At which biaxial strain in the (001) plane does the in-plane stress of Cu2SnS3 (Cc) come to −1.25 GPa, within 0.20 GPa? This is answered by PET-OMat-S calculations carried out in UPET 0.3.1. Runs are restricted to -2, -1, +1 and +2 %, and no other settings can be used.

Starting at −2 %, the result is −2.52 GPa. It is known that more stretching needs more tensile stress. With the current value too low, +1 % was therefore chosen next, and 1.17 GPa was obtained. The linear estimate based on the last two runs is −1.0 %. Taking the nearest available setting, −1 %, yields −1.24 GPa. This result lies within the tolerance of the target value, so no further runs were made.